We want the volume per atom of GaInSbAs (Pmm2) to equal 29.649 Å³, within 0.020 Å³. The setting we vary is the strain along [010] under uniaxial stress. Each run is a PET-OMat-S calculation in UPET 0.3.1. Only the following settings can be chosen for a run: -2.25, -1.5, -0.75 and 0 %.

The first run is at 0 %. It gives 29.858 Å³.

The current value is too high. Here the physics helps, since stretching a crystal usually gives it more volume. The next setting is therefore -1.5 %. It gives 29.638 Å³.

That is what we wanted. The target of 29.649 Å³ is reached within the tolerance, and the search ends after two runs.